Finding a suitable formation energy among crystals that contain niobium

One by one, 15 crystals that contain niobium are calculated with PBE in CP2K, with the goal of finding a formation energy of -0.43 eV/atom within 0.10 eV/atom.

As a starting point, the following table gives the mean nearest-neighbour distance of each candidate, taken from earlier calculations.

| candidate | mean nearest-neighbour distance (Å) |
|---|---|
| ZrNbPb2O6 (Pmm2) | 2.1428 |
| Ti2NbCN2 (Immm) | 2.1507 |
| TaNbAg2O6 (R3) | 2.0257 |
| NbPt2 (Immm) | 2.8229 |
| Ta2Nb2WP5 (R-3m) | 2.4825 |
| Nb3C2N (P6_322) | 2.2369 |
| YNbGe2O8 (I-4) | 1.8652 |
| SrCaNb2O6 (P4/mmm) | 2.1900 |
| ScNbPb2O6 (P4/mmm) | 2.1667 |
| Sr4NbRhO8 (C2/m) | 2.1508 |
| TaNbW6Si6Ge2 (Fmm2) | 2.6250 |
| ZrHfNb2WN5 (Imm2) | 2.1849 |
| TiNbSi2Ge2 (C2) | 2.6061 |
| NbAlFe2 (Heusler) | 2.5647 |
| TiNb (CsCl type) | 2.8330 |

The choice of candidates is guided by earlier results for crystals that contain niobium, in which a larger mean nearest-neighbour distance usually came with a higher formation energy. The search starts with TiNb, whose formation energy is found to be 0.07 eV/atom. Being above the target, this result leads us to TaNbW6Si6Ge2, which has a smaller mean nearest-neighbour distance of 2.6250 Å. The calculation returns 0.12 eV/atom. Contrary to the expected tendency, TaNbW6Si6Ge2 lies further from the target. The mean nearest-neighbour distance alone does not decide the outcome, and we continue. As the value is too high, the next candidate should have a smaller mean nearest-neighbour distance. For Ta2Nb2WP5, with 2.4825 Å, the calculation gives -0.39 eV/atom. Since this result falls within the tolerance, this is the crystal that was sought, found after three runs.